A screen of crystals of space group P-43m by longitudinal speed of sound

We look for a crystal with a longitudinal speed of sound of 6.107 km/s, allowing 0.200 km/s, among 11 crystals of space group P-43m. One candidate at a time is calculated with HSE06 in the unnamed code.

Values of the volume per atom for all candidates, known from earlier calculations, are given here.

```
candidate    volume per atom (Å³)
Ti4NiPt3Ge4                 16.73
In3BN4                      12.37
MgBe7C4                      7.47
Ti4Ni3PtGe4                 15.39
Zr3TiNi4Ge4                 16.16
Sc3AlN4                     13.33
BeCu3S4                     16.64
Zn3GaN4                     11.79
BeCu3Te4                    24.38
ScAl3N4                     11.35
ZrTi3Ni4Ge4                 15.18
```

For crystals of space group P-43m, previous results suggest a simple guide: where the volume per atom is larger, the longitudinal speed of sound is mostly lower. The candidates are picked with this in mind. The first calculation, for In3BN4, gives a longitudinal speed of sound of 6.605 km/s. That is too high, so the next candidate has a larger volume per atom: Sc3AlN4, with 13.33 Å³. It gives 8.365 km/s. Contrary to the rule of thumb, Sc3AlN4 takes the value further from the target. Clearly the volume per atom is not the only factor, and we go on. Since the result lies above the target, we turn to a crystal with a larger volume per atom. This is Ti4NiPt3Ge4, at 16.73 Å³, and it gives 5.411 km/s. A linear estimate from the last two results places the target near a volume per atom of 15.93 Å³. The closest remaining candidate is Zr3TiNi4Ge4, at 16.16 Å³. It gives 6.164 km/s. This is close enough to 6.107 km/s, so this crystal is the answer to the search.